The task is to find, among 13 crystals that contain germanium, one with a density of 5.3 g/cm³ within 0.3 g/cm³. Candidates are calculated one after another using PBEsol in Quantum ESPRESSO 7.5. We already know the mean atomic mass of all the candidates. The values are listed below.

```
candidate   structure  mean atomic mass (u)
Li2CdGeTe4      I-42m                  88.7
Zr2GePbO6      P4/mmm                  55.8
TiWMo2Ge8          Pm                  83.7
Si5GeC4         I-4m2                  26.1
PtW2Ge5        P4/mmm                 115.7
Co2NiGe       Heusler                  62.3
HfZn2GeO6          R3                  47.8
Ge2PbTe3         Immm                 122.5
PtGe2        fluorite                 113.4
ScGeSbTe4       I-4m2                 107.1
SrAg2Ge2       I4/mmm                  89.7
Si2GeC             Cm                  35.2
HfSi5Ge3C3       P3m1                  47.7
```

In earlier results for crystals that contain germanium, crystals with a higher mean atomic mass have usually had a higher density. The search makes use of this trend. For Co2NiGe, the first candidate, the calculated density is 9.5 g/cm³. The value lies above the target, and the next choice is therefore Si5GeC4, with a lower mean atomic mass of 26.1 u. Its result is 3.6 g/cm³. A linear estimate from the last two results suggests a mean atomic mass of about 36.5 u. Among those left, Si2GeC is nearest, with 35.2 u. Its result is 4.0 g/cm³. The last two results, joined by a straight line, point to a mean atomic mass near 64.8 u. We therefore try Zr2GePbO6 (55.8 u), the nearest remaining candidate, and obtain 6.7 g/cm³. A straight line through the last two results puts the target at a mean atomic mass of about 45.1 u. Of the remaining candidates, HfSi5Ge3C3 comes nearest (47.7 u), and it gives 5.5 g/cm³. This crystal meets the requirement, so no further candidates need to be checked.